Share of Se replaced by S required for a specified mean nearest-neighbour distance in Se (P3_121)

Objective: find the share of Se replaced by S at which the mean nearest-neighbour distance of Se (P3_121) reaches 2.0718 Å, within 0.0200 Å. Method: PBE+D3(BJ) calculations in VASP 6.6.1. Calculations can be carried out for 0, 33.3, 66.7 and 100 % only, and at no other setting.

At 66.7 %, the first result is 2.1343 Å.

This is above the target. One run does not show which direction to go, so a second run is made at 33.3 %. It gives 2.2686 Å.

Reversing direction, the run at 100 % gives 2.0771 Å.

This is within tolerance of the target, and the search ends.